For NdS (rock salt), the strain along [001] under uniaxial stress yielding a density of states near the Fermi level of 1.849 states/eV per atom to within 0.007 states/eV per atom is sought. PBE calculations with the unnamed code are used for this purpose. Calculations were restricted to -2.4, -1.2, 0, +1.2 and +2.4 %.

At 0 %, a value of 1.823 states/eV per atom is obtained. Since the value is too low and its dependence on the setting is not yet known, a run at -2.4 % is added, giving 1.729 states/eV per atom. The target is estimated at roughly +0.7 % by a straight line through the last two points. The calculation is performed at the nearest available setting, +1.2 %, giving 1.849 states/eV per atom. The tolerance is therefore satisfied, and the search was completed after three runs.